This search looks for the strain along [010] under uniaxial stress at which the band gap of WMoO6 (P2_1) equals 3.14 eV, with a tolerance of 0.01 eV. The calculations are done with HSE06@PBE in GPAW. Prior to the calculations, each structure was relaxed using PBEsol. Calculations are available only at -2.25, -1.5, -0.75 and 0 %.

Run one is made at 0 % and gives 3.03 eV.

A value too low at the extreme setting leaves settings on one side only. Of these, −0.75 % comes next. Its result is 3.11 eV.

The last step went the right way but not far enough. The next run, at −1.5 %, gives 3.14 eV.

The search ends here, after three runs. The result is within the tolerance.